Using rev-vdW-DF2 in CP2K 2026.2, we will calculate the maximum zone-centre phonon frequency without LO shift of 13 crystals that contain tantalum one by one until we find one at 406.8 cm⁻¹, allowing a deviation of 20.0 cm⁻¹. Since the volume per atom of each candidate was calculated earlier, we can list it right away:

```
candidate           volume per atom (Å³)
TaWS4 (P-6m2)                      18.75
TaNbN (P4/nmm)                     13.01
TaMoN (P4/nmm)                     12.29
TaW (Cmmm)                         16.78
TaCuAg2Te4 (P-42m)                 30.97
TaP (I4_1md)                       15.80
TaW3 (Cmmm)                        16.34
Ta2C (CdI2 type)                   13.74
TaNbW2 (F-43m)                     16.72
TaAs (I4_1md)                      17.58
TaMoS4 (P-6m2)                     18.53
TaN (WC type)                      10.75
TaSnSe4 (P-6m2)                    24.06
```

For crystals that contain tantalum, earlier results show a common pattern: when the volume per atom is larger, the maximum zone-centre phonon frequency without LO shift is mostly lower. Let's use that to pick candidates.

Starting with TaMoS4, the calculation yields 445.9 cm⁻¹.

That is too high, so next is a crystal with a larger volume per atom: TaSnSe4, at 24.06 Å³. It gives 224.2 cm⁻¹.

From the last two results, a linear estimate points to a volume per atom of roughly 19.51 Å³. We try TaWS4, whose volume per atom of 18.75 Å³ is nearest, and obtain 412.1 cm⁻¹.

That value is close enough to the target of 406.8 cm⁻¹, and this crystal is the one the search was after. It took three runs.